**Setting the mean nearest-neighbour distance of CuHgAs (P4/nmm) by adjusting the pressure**

The aim is to find the pressure giving CuHgAs (P4/nmm) a mean nearest-neighbour distance of 2.485 Å, accurate to 0.003 Å. Each run is a PBE calculation in Quantum ESPRESSO 7.5. Any answer must be taken from the settings that can actually be run, which are 0, 1.5, 3 and 6 GPa.

A first calculation at 0 GPa yields 2.503 Å. The value so far is too high. Since pressure usually brings the atoms closer together, the next run moves to 1.5 GPa, which gives 2.496 Å.

A straight line through the last two runs reaches the target at about 3.9 GPa. The nearest available setting is 3 GPa, which gives 2.491 Å. Drawing a straight line through the last two results puts the target at roughly 4.8 GPa. We therefore run at 6 GPa, the closest setting available, and get 2.476 Å. No setting meets the tolerance. The target of 2.485 Å lies between the results for 3 GPa and 6 GPa, which are neighbours among the available settings, but neither is close enough. The nearer of the two is 3 GPa, at 2.491 Å. A straight line between the two results reaches the target at about 4.2 GPa.